# A search over crystals that contain zirconium for a chosen effective hole mass

In this exercise we look among 9 crystals that contain zirconium for one with an effective hole mass of 1.33 mₑ, within 0.06 mₑ. The effective hole mass is calculated for one candidate at a time with PBEsol in CP2K. The structures entering these calculations come from an earlier relaxation with r2SCAN.

From earlier calculations we know the band gap of each candidate, and these values are collected in the table that follows.

\begin{tabular}{lrr}
\hline
candidate & structure & band gap (eV) \\
\hline
ZrHfSN2 & Cm & 0.92 \\
PbZrO3 & Amm2 & 2.54 \\
ZrSn2Pb3O9 & Pmm2 & 1.52 \\
LaZrNO2 & I2\_12\_12\_1 & 2.12 \\
ZrAl2PbO6 & R32 & 1.98 \\
KLaZrSnO6 & P-42\_1m & 2.71 \\
ZrHfGe2O8 & Pm & 3.72 \\
ZrHf2SiO8 & Cmmm & 2.52 \\
Zr3Hf3S2N6O & Cm & 1.20 \\
\hline
\end{tabular}

Among crystals that contain zirconium, earlier results show that the effective hole mass is mostly larger when the band gap is larger, which gives us a sensible order in which to test the candidates.

The first candidate is PbZrO3, and the calculation gives 0.58 mₑ.

Too low. A crystal with a larger band gap should bring us closer, so we try ZrHfGe2O8 with 3.72 eV, which gives 2.35 mₑ.

A straight line through the last two results puts the target at a band gap of about 3.04 eV. Nearest remaining: KLaZrSnO6 (2.71 eV), which gives 1.34 mₑ.

This crystal is therefore the one we were looking for, and the search ends here.